The target is a formation energy of -0.696 eV/atom, within 0.020 eV/atom, and the candidates are 10 crystals that contain indium. Calculations with PET-MAD-S 1.6+D3(BJ) in UPET 0.3.1 are run for one of them at a time. From earlier calculations we already know the mean nearest-neighbour distance of every candidate. They are collected here.

| candidate | structure | mean nearest-neighbour distance (Å) |
|---|---|---|
| Al2GaIn2Sb5 | Imm2 | 2.68 |
| Al3InSbAsP2 | Pmm2 | 2.45 |
| In4SeS3 | P3m1 | 2.55 |
| Y2ScInN4 | I-4m2 | 2.31 |
| In2SeS | P-6m2 | 2.58 |
| Ga3InS4 | P3m1 | 2.38 |
| In5Sb2P3 | R3m | 2.61 |
| Ga3In2P5 | C2 | 2.39 |
| InSb3Te4Se2 | Pm | 2.88 |
| GaIn5Se6 | Cm | 2.59 |

Among crystals that contain indium, a larger mean nearest-neighbour distance has mostly gone with a higher formation energy in earlier results. We use this to decide which candidate to try.

First we calculate In4SeS3 and obtain -0.737 eV/atom.

We are below the target, so we move to a larger mean nearest-neighbour distance and take In2SeS (2.58 Å). The result is -0.709 eV/atom.

This crystal satisfies the requirement, and we can stop after two runs.